We look for a band gap of 1.203 eV, to within 0.100 eV, among 10 crystals that contain oxygen, calculating the candidates one by one with MS-PBEl in VASP. The table below gives the formation energy for each candidate, as obtained in earlier calculations.

| candidate | structure | formation energy (eV/atom) |
|---|---|---|
| MgZn4O5 | I-4m2 | -1.5775 |
| ZrSnO4 | I4_1/a | -2.4281 |
| AgGeBO4 | I-4 | -1.4940 |
| AlGa2Cu3O6 | C2/m | -1.5051 |
| BaSc2SnO6 | P4/mmm | -2.2664 |
| CoNiO2 | R-3m | -0.9518 |
| CaInAsO | P6_3mc | -1.4226 |
| Sr2CuAuO4 | C2/m | -1.5425 |
| Sr2LiAuO4 | P4/mmm | -1.8739 |
| LiYO2 | P6_3/mmc | -2.8605 |

For crystals that contain oxygen, earlier results suggest that the band gap is mostly smaller where the formation energy is higher. We let this guide the search.

CaInAsO goes first, with a band gap of 1.025 eV. Too low, so we move to a lower formation energy and try AlGa2Cu3O6 (-1.5051 eV/atom). Its result is 1.269 eV. This is the crystal we were looking for, and the search ends here.